Density of FeCoNiPt (Pmmm) as a function of biaxial strain in the (010) plane

The task for FeCoNiPt (Pmmm) is to find the biaxial strain in the (010) plane that brings its density to 12.758 g/cm³, within 0.020 g/cm³, using PBEsol calculations in VASP 6.6.1. Available settings for the runs: -1.6, -0.8, 0, +0.8 and +1.6 %, and no others.

The search starts at 0 %, which gives 12.848 g/cm³. Result too high at this point. It is known that stretching a crystal usually lowers its density. Following that, +1.6 % was tried and gave 12.689 g/cm³. Drawing a straight line through the two latest results puts the target at about +0.91 %, so +0.8 % is used as the nearest available setting. Result: 12.766 g/cm³. Close enough to 12.758 g/cm³. Done after three runs.